**The pressure at which AgCl (rock salt) has the wanted volume per atom**

I looked for the pressure at which the volume per atom of AgCl (rock salt) hits 19.1 Å³ (tolerance 0.1 Å³), using revTPSS in VASP 6.6.1. Runs are only available at 0, 2, 4, 6 and 8 GPa.

A first run at 4 GPa gives 19.7 Å³.

So far the result is too high. Because pressure lowers the volume per atom, the setting moves to 8 GPa, which gives 18.7 Å³.

Drawing a straight line through the last two results gives about 6.4 GPa. At 6 GPa, the closest setting, the result is 19.1 Å³.

Close enough to 19.1 Å³, so that ends the search after three runs.